**Tuning the minimum direct gap of GaIn3Te2Se2 (single layer) by strain along the line at right angles to a shortest lattice vector under uniaxial stress**

The aim of this search is to find the strain along the line at right angles to a shortest lattice vector under uniaxial stress at which the minimum direct gap of GaIn3Te2Se2 (single layer) reaches 1.291 eV, within 0.004 eV. Each setting is checked by a calculation with PBEsol in GPAW. No runs can be made between the listed settings, which are -2, -1, 0, +1 and +2 %.

The initial run is made at 0 % and returns 1.274 eV. As the result is too low and the direction of change is not yet known, the workflow tries +1 % next and obtains 1.249 eV.

The linear estimate from the last two runs is about −0.7 %. Taking the nearest available setting, −1 %, the calculation gives 1.293 eV. This result lies within the tolerance around the target of 1.291 eV, so the search stops here after three runs.